I looked for the share of Cd replaced by Hg that brings the volume per atom of Cd4TeSeS2 (Amm2) to 30.38 Å³, within 0.04 Å³, using PET-OMat-S in UPET. Only 0, 25, 50, 75 and 100 % are available as settings for the runs, so intermediate values can't be checked directly.

First run: 50 %, giving 29.92 Å³.

That falls short of the target. To find the direction, the second run is at 100 %, giving 30.35 Å³.

Good enough, as it's inside the tolerance, and the search ends there.